# Control of maximum zone-centre phonon frequency without LO shift in HgSe (zinc blende) by pressure

Using PET-MAD-S 1.6 in UPET, runs at several settings of the pressure are made until the maximum zone-centre phonon frequency without LO shift of HgSe (zinc blende) lies within 0.60 cm⁻¹ of 118.34 cm⁻¹. The available settings are limited to 0, 0.5, 1 and 2 GPa.

At 0 GPa, the first run yields 111.86 cm⁻¹. With the extreme setting already giving too low a value, only settings in one direction are left to test. Next is 1 GPa, with a result of 118.09 cm⁻¹. With this result inside the tolerance, the search is complete after two runs.